The aim was to identify, among 15 crystals that contain lead, a crystal whose elastic constant C12 is 113 GPa to within 4 GPa, with each candidate calculated in turn by PET-OMAD-S in UPET 0.3.1.

For each candidate, the table below gives the volume per atom obtained in earlier calculations.

```
candidate	structure	volume per atom (Å³)
YCu2Pb	Heusler	18.4
SnPb2Te2S	P-3m1	30.0
MgPb2SeS2	P3m1	23.8
GePb2C	R3m	24.6
Si2SnPb	P3m1	28.1
Cd2SnPb2S5	R3m	22.8
Si4Ge5Pb	I-4m2	23.0
YAuPb	half-Heusler	25.5
Zn2GePbO6	R3	11.0
Zn2Pb	antifluorite	22.8
PbAs2O6	P-31m	13.0
Pb3TeSeS	P3m1	29.1
PbTiO3	cubic perovskite	12.0
GeSn2Pb4C	P3m1	31.4
Li2Pb5	P4/mbm	26.7
```

Since earlier results for crystals that contain lead show that a larger volume per atom mostly goes with a lower elastic constant C12, the candidates are chosen with this in mind.

The first candidate is MgPb2SeS2, with a calculated elastic constant C12 of 33 GPa. The value lies below the target, and the next candidate, Zn2GePbO6, has a smaller volume per atom of 11.0 Å³. It yields 143 GPa. A linear estimate from the last two results places the target near a volume per atom of 14.5 Å³. The closest remaining candidate is PbAs2O6, with 13.0 Å³. It gives 110 GPa. Since this lies within the tolerance, this crystal is the one that was looked for, and three runs were needed in all.